Calculations with mBJ in VASP are run on 12 crystals of three elements in turn. The aim is a band gap of 3.48 eV. The tolerance is 0.10 eV. HSE06 was used for an earlier relaxation of the crystal structures. For all candidates, the mean atomic mass is known in advance. It is listed in the following table.

```
candidate                  mean atomic mass (u)
LaAgO2 (R-3m)                              69.7
BaSr3O4 (Pm-3m)                            58.0
AlCuS2 (I-42d)                             38.7
Li2CO3 (P6_3/mmc)                          12.3
Sc2Ge2O7 (C2/m)                            31.6
ScAuO2 (R-3m)                              68.5
Pb2Bi2O7 (Fd-3m)                           85.9
In2TeS4 (I4/m)                             69.4
SiPbO3 (cubic perovskite)                  56.7
CaZrO3 (I4/mcm)                            35.9
SrZnO2 (Cmcm)                              46.2
LaAuO2 (Pnnm)                              92.0
```

The choice of candidates is guided by earlier results for crystals of three elements. In these, the band gap is mostly smaller when the mean atomic mass is higher. The search begins with LaAuO2, which gives a band gap of 3.17 eV. The value falls short of the target. A crystal with a lower mean atomic mass is chosen next: Pb2Bi2O7, at 85.9 u. It gives 2.65 eV. The rule of thumb fails for Pb2Bi2O7, whose result moved away from the target. This shows that the mean atomic mass does not explain everything. The search proceeds. Since the value is too low, the next crystal needs a lower mean atomic mass. LaAgO2 has a mean atomic mass of 69.7 u. Its calculated value is 3.50 eV. This is the crystal the search was looking for. It was found after three runs.